Target: a maximum zone-centre phonon frequency without LO shift of 466 cm⁻¹ for Li3As (P6_3/mmc), within 1 cm⁻¹. Setting: strain along [0001] under uniaxial stress. Method: PBEsol in GPAW 26.7.0. Calculations are available only at 0, +1, +2 and +3 %.

A first run at +2 % yields 441 cm⁻¹.
Too low so far. With one run, the way is unclear. We test +3 %, which gives 440 cm⁻¹.
The last step went the wrong way. The next run, at +1 %, lies on the other side. It gives 453 cm⁻¹.
The direction is right. The step was not large enough, so we continue to 0 %. It gives 466 cm⁻¹.
This is within the tolerance of the target, so the search stops.